Finding the strain along [11-20] under uniaxial stress that gives Mo3SnSe3S5 (P3m1) a wanted mean nearest-neighbour distance

The task is to find the strain along [11-20] under uniaxial stress at which the mean nearest-neighbour distance of Mo3SnSe3S5 (P3m1) reaches 2.4913 Å, within 0.0008 Å. We answer it with PBE+D3(BJ) calculations in VASP. Here the available settings are -3, -2, -1 and 0 %, and results exist for no others.

We begin at -2 % and obtain 2.4801 Å. As the value we have is too low, we use the fact that stretching a crystal usually moves its atoms apart to decide where to go next. This points to -1 %, for which the calculation gives 2.4857 Å. A linear estimate based on the last two runs gives about 0.0 %. The nearest possible setting, 0 %, yields 2.4912 Å. The result agrees with 2.4913 Å to within the tolerance, and no further runs are needed.